The task: find the biaxial strain in the (001) plane at which KNaTa2O6 (Amm2) has a band gap of 1.74 eV, to within 0.01 eV. We compute with LDA in SIESTA 5.4.2. Before these calculations, PBEsol relaxes the crystal structures. Runs are possible at 0, +1.5, +3 and +4.5 %, and at no other setting.

We start at 0 % and obtain 2.02 eV. The run at the extreme setting returns a value above the target. This leaves settings on one side only, and the next candidate there is +3 %. It yields 1.83 eV. The last two runs, joined by a straight line, reach the target near +4.4 %. The run at +4.5 %, the nearest setting, returns 1.74 eV. We accept this result, since it falls within the tolerance around the target 1.74 eV. The search ends after three runs.